## Finding the strain along [100] under uniaxial stress that gives ZrHfSi2O8 (I-4m2) a chosen volume per atom

Calculations with PET-MAD-S 1.6 in UPET 0.3.1 are used to find the strain along [100] under uniaxial stress at which ZrHfSi2O8 (I-4m2) has a volume per atom of 10.78 Å³. A deviation of up to 0.01 Å³ is accepted. The available settings are -1.2, 0, +1.2 and +2.4 %, and no others can be run.

A first run at +2.4 % gives 11.04 Å³. The current result is too high, and stretching a crystal usually gives it more volume. The search therefore continues with +1.2 %, which gives 10.95 Å³. A straight line through the last two points crosses the target at about -1.1 %. Of the available settings, -1.2 % is nearest. It gives 10.78 Å³. That lies within the tolerance around the target of 10.78 Å³. The search stops here.

Below is a summary of all the runs, kept in the order in which they were done.

| strain (%) | volume per atom (Å³) |
|---|---|
| 2.4 | 11.04 |
| 1.2 | 10.95 |
| -1.2 | 10.78 |